## Tuning the density of In2AsN (P3m1) by biaxial strain in the (0001) plane

We seek the biaxial strain in the (0001) plane that brings the density of In2AsN (P3m1) to 6.171 g/cm³, within 0.008 g/cm³, using PBEsol calculations in Quantum ESPRESSO. Only the settings -1, -0.5, 0, +0.5 and +1 % are available for calculation.

First result, at 0 %, is 6.215 g/cm³. The value is too high. Given that stretching a crystal usually lowers its density, the appropriate next setting is +0.5 %. The run with +0.5 % gives 6.174 g/cm³. This is close enough to the target, and the search ends here after two runs.